Setting the thickness of a film with (11-20) faces to reach a wanted minimum direct gap for CdTe (wurtzite)

Here is a search problem. For CdTe (wurtzite), at which thickness of a film with (11-20) faces does the minimum direct gap come to 1.837 eV within 0.040 eV? The runs use PBEsol in the unnamed plane-wave code. Keep in mind that results can be obtained for 4.6, 6.9, 9.2 and 11.5 Å only, so those are the settings we can check.

The first run, at 9.2 Å, gives 1.664 eV. The result falls short, and we do not yet know which way to move. Trying 11.5 Å gives 1.496 eV.

The last step went the wrong way, so we try 4.6 Å, on the other side. This gives 2.286 eV. With the target between the values at 4.6 Å and 9.2 Å, we choose 6.9 Å next. This gives 1.850 eV. The result falls within the tolerance, so the search is finished after four runs.